I looked for the strain along [100] under uniaxial stress that gives Al5As3P2 (I-4m2) a uniaxial stress of 2.035 GPa, allowing 0.200 GPa either way. The calculations use MACE-MPA-0 in MACE 0.3.16. The available runs cover -2, -1, +1 and +2 % and nothing in between.

The run at -2 % comes out at -2.154 GPa. At this point the value was too low, and it is known that more stretching needs more tensile stress. Following that, I tried -1 %, which gave -1.072 GPa. By a linear estimate from the last two runs, the target lies near +1.9 %. I run the closest available setting, +2 %, and get 2.078 GPa. That is within the tolerance, so I ended the search here after three runs.